## Setting the strain normal to the plane of Si3Ge5Sn2 (I-4m2) through the biaxial strain in the (001) plane

At which biaxial strain in the (001) plane does the strain normal to the plane of Si3Ge5Sn2 (I-4m2) come to −1.4 %, within 0.3 %? I answered this with calculations using GFN1-xTB in tblite 0.8.0. Only -2.4, -1.2, +1.2 and +2.4 % can be used as settings.

Starting at −2.4 %, I obtain 2.8 %.

I found the value to be too high. As a crystal that is stretched in a plane usually gets thinner across it, the next setting to try was +1.2 %, and it gave −1.4 %.

This falls within the tolerance, which ends the search after two runs.